We search 11 crystals of four elements for a mean nearest-neighbour distance of 2.3236 Å, within 0.0400 Å, using SevenNet-l3i5 calculations in SevenNet, one candidate after another. Known in advance is the mean atomic mass of each candidate, as listed here:

```
candidate    structure  mean atomic mass (u)
Sr2MgSi2O7     P-42_1m                  30.6
In2NiCu2Ag3        R3m                  92.4
ScAlGaN3          Cmcm                  30.6
LuYMgGe2          Cmmm                  86.7
GaInBiAs          P3m1                 117.1
VAlSi2S2          P4mm                  33.0
Ba2CdB6O12         R-3                  30.7
Zr2GeSnO8         P2/m                  41.8
Zn3AgSbO6         R-3c                  47.4
YSc2In2N5         Imm2                  47.8
AlGa4As4P        I-4m2                  63.7
```

In earlier results for crystals of four elements, crystals with a higher mean atomic mass mostly show a larger mean nearest-neighbour distance. That is the rule used here to select candidates.

We start with AlGa4As4P. Its mean nearest-neighbour distance comes out as 2.4545 Å. Since the result is too high, we pick a crystal with a lower mean atomic mass, namely YSc2In2N5 (47.8 u), and get 2.3050 Å. Here the search ends, since this is the crystal we wanted.